Tuning the maximum zone-centre phonon frequency without LO shift of NaBr (rock salt) by biaxial strain in the (111) plane

For NaBr (rock salt), the question was at which biaxial strain in the (111) plane its maximum zone-centre phonon frequency without LO shift would equal 125.58 cm⁻¹, to within 0.70 cm⁻¹. Runs with PBE in Quantum ESPRESSO 7.5 were made to answer it. Runs were possible at -1.5, -0.75, 0, +0.75 and +1.5 % and at no intermediate or further settings.

Starting at 0 %, the first result was 122.14 cm⁻¹. The value was too low. Since one run alone did not show which way to go, a second run followed at +0.75 %, giving 119.38 cm⁻¹. Drawing a straight line through the last two results placed the target near -0.93 %. The closest setting available was -0.75 %, and it gave 125.89 cm⁻¹. This met the target within the tolerance, which concluded the search.